Using MACE 0.3.16 with MACE-MPA-0, we vary the thickness of a film with (11-20) faces for CuPt (R-3m) until its mean nearest-neighbour distance comes to 2.6143 Å, within 0.0020 Å. Runs are possible only at 5.4, 6.8, 8.1 and 9.5 Å, so the answer is limited to these settings.

At 6.8 Å, the first result is 2.6007 Å. Too low, but a single run does not tell us the direction. At 8.1 Å the result is 2.6047 Å. The last step went the right way but not far enough, so we continue to 9.5 Å. It gives 2.6152 Å. With this, the target is met and the search is complete.